We search 10 crystals that contain tellurium for one with a minimum direct gap of 1.9 eV, give or take 0.1 eV, running rSCAN in VASP 6.6.1 for one candidate at a time. We take structures that were relaxed beforehand with PBEsol, not with the method of these calculations. Each candidate comes with a known mean atomic mass, as follows:

| candidate | structure | mean atomic mass (u) |
|---|---|---|
| HgCdTe2 | R3m | 142.1 |
| InTlTeSe | Ima2 | 131.4 |
| MoTe2O9 | Cmmm | 41.3 |
| SiTeO4 | Cmmm | 36.6 |
| Cd5Te2SeS2 | R3m | 96.0 |
| SnTeO4 | Cmmm | 51.7 |
| GeTeO4 | Cmmm | 44.0 |
| MgCd2HgTe4 | Pm | 120.0 |
| MgZn2Cd2Te5 | Imm2 | 101.8 |
| MgZn2CdTe4 | Pm | 97.2 |

Within crystals that contain tellurium, earlier results show that a higher mean atomic mass mostly means a smaller minimum direct gap. The search relies on this rule for these crystals only.

1. Starting candidate Cd5Te2SeS2. Result: 0.3 eV.
2. The result lies below the target. Next is MoTe2O9, whose mean atomic mass is lower (41.3 u), and it yields 1.9 eV.

This is the crystal we want, and the search ends.